# Share of Al replaced by Ga as a control on the elastic constant C11 of Al3InO6 (R3)

This search targets an elastic constant C11 of 386 GPa, within 3 GPa, for Al3InO6 (R3). The variable is the share of Al replaced by Ga, and r2SCAN calculations in the unnamed code supply each value. Runs are available at 0, 33.3, 66.7 and 100 % and at no other settings.

We begin at 100 % and obtain 374 GPa.

Because the opening run already sits at the end of the range and falls short of the target, the search can only continue in one direction. The next run uses 66.7 % and yields 387 GPa. This meets the target of 386 GPa within the tolerance, so no further runs are needed.